Search for a chosen shear modulus among crystals that contain indium

The search looks among 10 crystals that contain indium for one with a shear modulus of 44.8 GPa, within 3.0 GPa. Each candidate is calculated in turn with MACE-MPA-0 in MACE. The formation energy of every candidate is known from earlier calculations. It is listed in the following table.

| candidate | formation energy (eV/atom) |
|---|---|
| In6Sb3As2P (Cm) | -0.012 |
| TiAlIn2SbAs3 (Cm) | -0.178 |
| InCu2Au2Bi (I4mm) | -0.049 |
| Y2Sc4AlInN8 (P-1) | -1.434 |
| GaInO3 (R3m) | -1.457 |
| YScInN3 (I4mm) | -1.086 |
| GaInBi2S6 (P-6m2) | -0.386 |
| AlIn2B3N6 (Cm) | -0.483 |
| AlInP2 (R3m) | -0.401 |
| Sc3InB (Pm-3m) | -0.424 |

In crystals that contain indium, the formation energy and the shear modulus mostly move in opposite directions, as earlier results show. Those with a higher formation energy thus tend to have a lower shear modulus. This guided the search. The first calculation, for AlInP2, gives 37.1 GPa. This is too low. A crystal with a lower formation energy is next. This is AlIn2B3N6, with a formation energy of -0.483 eV/atom. It gives 45.2 GPa. This crystal is therefore the one sought.